Which of these 8 crystals of space group Cmmm that contain tin has a shear modulus of 52.1 GPa, within 2.0 GPa? We find out by running MACE-MPA-0 in MACE on one candidate at a time.

The table below collects the formation energy of each candidate, as earlier calculations give it.

| candidate | formation energy (eV/atom) |
|---|---|
| Ba3ZrSn2O9 | -2.685 |
| Zr2Sn3O10 | -2.457 |
| CeNi4Sn | -0.369 |
| Sn8Pb2Te8SeS | -0.346 |
| FeIr2Sn3 | -0.132 |
| Hf2Sn3O10 | -2.552 |
| Ti2Sn3O10 | -2.342 |
| Ba2SrSn3O9 | -2.332 |

Earlier results for crystals of space group Cmmm that contain tin show that those with a higher formation energy mostly have a lower shear modulus. We use that to pick which candidate to try.

1. The first candidate is Hf2Sn3O10, which gives 90.7 GPa.
2. Since we're above the target, we try CeNi4Sn, with its higher formation energy of -0.369 eV/atom. It gives 51.8 GPa.

So this is the crystal we are looking for, and we stop after two runs.